The task is to find, among 11 films that contain silicon, the one with an ionisation energy of 3.55 eV within 0.10 eV. Calculations with HSE06 in VASP 6.6.1 treat the candidates one by one. The calculations use crystal structures relaxed beforehand with another method, PBEsol. The following table gives the band gap of each candidate from earlier calculations.

| candidate | crystal structure | film | band gap (eV) |
|---|---|---|---|
| SiGe3Sn2(010) | Cm | 8.4 Å, H-capped | 1.68 |
| SiGe5C6(10-10) | P31m | 9.5 Å | 0.87 |
| Si3N4(0001) | P6_3/m | 7.3 Å | 3.21 |
| CaMgSi(010) | Pnma | 11.0 Å | 0.54 |
| AlGaSi2O7(001) | – | 9 Å, Ga at the surface | 5.77 |
| TiSiO4(100) | Cmmm | 15.6 Å | 2.47 |
| Sc2Si2O7(110) | C2/m | 15.2 Å | 6.13 |
| ThSiO4(110) | – | 13 Å, O at the surface | 5.92 |
| SnSiO4(010) | Cmmm | 12.9 Å | 3.07 |
| Si3SnC4(11-20) | P3m1 | 6.4 Å | 1.66 |
| Si3Ge(11-20) | P3m1 | 3.9 Å, H-capped | 3.73 |

For films that contain silicon, earlier results link a larger band gap to a higher ionisation energy in most cases. The choice of the next candidate follows this trend.

Starting with SiGe5C6(10-10), the search obtains 4.88 eV. The result exceeds the target. The search moves to a smaller band gap and takes CaMgSi(010) (0.54 eV), which gives 3.59 eV. This matches the target of 3.55 eV, and the search ends after two runs.